## Finding a crystal with a chosen band gap among crystals that contain silver

Which of 14 crystals that contain silver has a band gap of 1.551 eV, within 0.100 eV? I calculate the band gap candidate by candidate with HSE06@PBE in GPAW 26.7.0. I took the crystal structures from a previous relaxation with PBEsol. Known beforehand is the mean atomic mass of each candidate, as listed here:

| candidate | mean atomic mass (u) |
|---|---|
| Ga2Ag2SeS3 (Fmm2) | 66.29 |
| NbAg3Se4 (P-43m) | 91.55 |
| K2Ag2TeSe (P4mm) | 83.42 |
| Ag5PS4Cl2 (Amm2) | 64.12 |
| InAg6AuS4 (R-3) | 90.60 |
| AgBiF4 (Pmn2_1) | 65.47 |
| MgAg2SiO4 (I-4) | 41.52 |
| YAgTe2 (P-42_1m) | 112.99 |
| TaNbAg2O6 (R-3) | 58.56 |
| Ag6AsPS6 (R3) | 67.53 |
| K4Ag2BiAs (Amm2) | 82.00 |
| Ag2IBr (Amm2) | 105.64 |
| MgAgPO4 (Cmcm) | 32.45 |
| Li2NbAgS4 (P-42m) | 42.86 |

In earlier results for crystals that contain silver, the ones with a higher mean atomic mass have mostly shown a smaller band gap. This guides which candidate I try next.

1. I start with Li2NbAgS4. Its band gap comes out as 3.241 eV.
2. Since the result exceeds the target, I choose K2Ag2TeSe, with a higher mean atomic mass of 83.42 u. It yields 1.444 eV.
3. Drawing a straight line through the last two results gives a mean atomic mass of about 81.00 u for the target. Of those left, K4Ag2BiAs is closest, at 82.00 u. The result is 1.617 eV.

This is the crystal sought. The search is complete.